# Looking through crystals that contain carbon for a target value of minimum direct gap

Target: a minimum direct gap of 2.4 eV, within 0.2 eV, for one of 15 crystals that contain carbon. Calculations are done one at a time with WC in SIESTA.

From previous calculations, the mean nearest-neighbour distance of each candidate is listed below.

| candidate | mean nearest-neighbour distance (Å) |
|---|---|
| MgCdC2O6 (R-3) | 1.4823 |
| TiSiC2 (P6_3mc) | 1.9412 |
| BaPbC2S2N2Cl2 (Pm) | 1.9760 |
| K2PtC2 (P-3m1) | 2.1073 |
| TiSiC2 (P3m1) | 1.9261 |
| HfC (zinc blende) | 2.1656 |
| MgC2 (I4/mmm) | 1.5899 |
| Mg2Ag2CS (P4mm) | 2.2483 |
| ZrSiC2 (P3m1) | 1.9636 |
| PbCO3 (Pnma) | 1.5666 |
| ZrSiC2 (P6_3mc) | 1.9820 |
| ZnCO3 (R-3c) | 1.4617 |
| Ag2CO3 (P2_1/m) | 1.6106 |
| Li2As2C (I4/mmm) | 2.1478 |
| ZrC (zinc blende) | 2.1905 |

Among crystals that contain carbon, a larger mean nearest-neighbour distance mostly goes with a smaller minimum direct gap, according to earlier results. The choice follows this.

Beginning with ZrC gives 0.5 eV. The result is below target. Next comes TiSiC2 (P3m1), whose mean nearest-neighbour distance is smaller at 1.9261 Å, and it gives 1.1 eV. The result lies below the target. The next candidate therefore has a smaller mean nearest-neighbour distance: MgC2, at 1.5899 Å, which gives 3.2 eV. To bring the value down, Ag2CO3 is chosen (mean nearest-neighbour distance 1.6106 Å, larger). Result: 1.2 eV. After four runs, still no crystal found. Target: 2.4 eV. Going by the results and the search rule, the mean nearest-neighbour distance of the wanted crystal should lie between 1.5899 Å and 1.6106 Å. None of the remaining candidates lies there. The nearest result was that of MgC2, 3.2 eV.